We ask at which pressure the lattice parameter a of Hf3Se5S (P3m1) reaches 3.6781 Å, within 0.0040 Å. PBE+D3(BJ) calculations in VASP answer this. Calculations are available only at 0, 1, 2 and 4 GPa.

The first run, at 2 GPa, gives 3.6584 Å. So far the value is too low. The next setting is 0 GPa, chosen because pressure usually shortens the lattice parameters. It gives 3.6957 Å. A straight line through the last two points meets the target near 0.9 GPa. We take 1 GPa, the nearest setting, which gives 3.6763 Å. With 3.6763 Å at 1 GPa, the target of 3.6781 Å is met after three runs.

The table below lists all runs in the order in which they were made.

| pressure (GPa) | a (Å) |
|---|---|
| 2 | 3.6584 |
| 0 | 3.6957 |
| 1 | 3.6763 |